### Determination of the strain along [11-20] under uniaxial stress at which Ge2Sb2Te5 (P-3m1) attains a target uniaxial stress

The question addressed was at which strain along [11-20] under uniaxial stress the uniaxial stress of Ge2Sb2Te5 (P-3m1) attains 0.662 GPa, within 0.070 GPa. It was answered by rVV10 calculations performed with the unnamed plane-wave code. For this search, computations are limited to the settings -1.5, -0.75, +0.75 and +1.5 %.

The search was started at -0.75 %. The result was -0.334 GPa.

So far the result is too low. It is known that more stretching needs more tensile stress. Accordingly, +0.75 % is chosen as the next setting, and 0.314 GPa is obtained.

The last two results, joined by a straight line, place the target at about +1.56 %. At +1.5 %, the nearest setting available, 0.657 GPa was obtained.

The tolerance is met, and the search is concluded with three runs in total.